# Finding the biaxial strain in the (001) plane that gives MgF2 (rutile) the wanted band gap

At which biaxial strain in the (001) plane does the band gap of MgF2 (rutile) reach 11.606 eV, within 0.010 eV? To answer this, we ran G0W0@PBE calculations in VASP. Before these calculations, all structures had been relaxed with r2SCAN. We only have calculations at -3, -2, -1 and 0 %, so those are the settings to choose from.

We start at 0 %, which gives 11.502 eV.

At the end of the range, the first run gave a value that is too low. That leaves settings on one side only. Next is -2 %, which gives 11.673 eV.

Going by a straight line through the last two runs, the target should be at about -1.2 %. Running at the nearest setting, -1 %, gives 11.605 eV.

This lands within the tolerance around the target of 11.606 eV, so no further runs are needed.

Below is every run from this entry, sorted by when it was made.

```
strain (%)  band gap (eV)
0                  11.502
-2                 11.673
-1                 11.605
```